# Tuning the uniaxial stress of Ti3Sn (Cu3Au type) by strain along [001] under uniaxial stress

The question addressed is which strain along [001] under uniaxial stress gives Ti3Sn (Cu3Au type) a uniaxial stress of −0.14 GPa to within 0.03 GPa. The answer comes from a series of PBEsol calculations in GPAW. Runs are possible only at the following settings: -1.5, -0.75, +0.75 and +1.5 %.

The search begins at −1.5 %, where the calculation gives −0.23 GPa. It is known that more stretching needs more tensile stress. With the value so far too low, the workflow continues on the side this indicates and calculates +0.75 %, which yields 0.15 GPa. From the last two points, a linear estimate places the target at roughly −0.97 %. The run at −0.75 %, the closest setting on offer, returns −0.13 GPa. The value is close enough to the target, and the workflow ends the search at this point.